### Target lattice parameter a of GaB2PN2 (P3m1): scan over pressure

This search looked for the pressure at which GaB2PN2 (P3m1) had a lattice parameter a of 2.9247 Å, within 0.0040 Å. All runs used MACE-MPA-0 in MACE. Calculations were possible only at 0, 4, 8, 12 and 16 GPa, so the search was restricted to these settings.

A first run was made at 0 GPa. It gave 2.9837 Å. So far the value had been too high. It is established that pressure usually shortens the lattice parameters, so 4 GPa was chosen for the next run, and it gave 2.9617 Å. A linear estimate from the last two runs put the target at about 10.7 GPa, so we ran at 12 GPa, the closest setting available. It gave 2.9229 Å. That result was close enough to 2.9247 Å, so the search stopped after three runs.